**Solving for strain along [010] under uniaxial stress at a prescribed Fermi velocity of TiMo (Cmmm)**

Question: at which strain along [010] under uniaxial stress does the Fermi velocity of TiMo (Cmmm) reach 4.492 ×10⁵ m/s, within 0.008 ×10⁵ m/s? Answered by calculations with r2SCAN in Quantum ESPRESSO. Before these calculations, the structures had been relaxed with PBE. The admissible settings are -2.4, -1.6, -0.8 and 0 %, and no others.

Run 1 (0 %): 4.514 ×10⁵ m/s. Since the first run already sat at an end of the range and came out too high, every remaining candidate lies on one side of it. Next: -1.6 %. Result: 4.419 ×10⁵ m/s. Between -1.6 % and 0 % the result crosses the target. Run at -0.8 %: 4.472 ×10⁵ m/s. No setting meets the target. The neighbouring settings -0.8 % and 0 % give results on either side of 4.492 ×10⁵ m/s, but neither lies within the tolerance. The closer is -0.8 %, with 4.472 ×10⁵ m/s. Linear interpolation between the two results reaches the target at about -0.42 %.